### Finding the right strain along [11-20] under uniaxial stress for a chosen Fermi velocity in Ru (hcp)

The goal is a Fermi velocity of 9.11 ×10⁵ m/s for Ru (hcp), give or take 0.01 ×10⁵ m/s. The question is what strain along [11-20] under uniaxial stress gets there. We use HSE06 calculations in VASP to find out. The atom positions and cell shapes come from an earlier relaxation with r2SCAN. Runs were possible at a fixed set of settings only. These were -1.5, -0.75, 0, +0.75 and +1.5 %.

We start at +1.5 %. The result is 8.98 ×10⁵ m/s.

The first run sat at one end of the range of settings, and its value was too low. That leaves only settings on one side. The next run uses +0.75 %. It gives 9.05 ×10⁵ m/s.

A linear estimate puts the target at roughly +0.11 %. We try 0 %, the nearest setting, and get 9.11 ×10⁵ m/s.

This is close enough to the target of 9.11 ×10⁵ m/s. The search stops after three runs.